At which biaxial strain in the (001) plane does the mean nearest-neighbour distance of Fe4AsP (P4mm) reach 2.2427 Å, within 0.0006 Å? This was determined by PBEsol calculations in VASP 6.6.1. Runs can be carried out at -2.4, -1.2, 0, +1.2 and +2.4 % and at no other settings.

At 0 %, the initial calculation yields 2.2472 Å. So far the value is too high. It is known that stretching a crystal usually moves its atoms apart. The search therefore continues with -2.4 %, and the result is 2.2427 Å. This agrees with the target of 2.2427 Å within the tolerance, and the search ends after two runs.